At which biaxial strain in the (0001) plane does the density of SnS2 (CdI2 type) reach 4.459 g/cm³, within 0.008 g/cm³? I answered this with PBE+D3(BJ) calculations in VASP. Runs are possible at -1.6, -0.8, 0, +0.8 and +1.6 % and at no other settings.

I started at 0 %, which gives 4.495 g/cm³. The result so far is too high. Since stretching a crystal usually lowers its density, I moved to +0.8 %, which gives 4.455 g/cm³. This meets the target of 4.459 g/cm³ within the tolerance, and I stopped after two runs.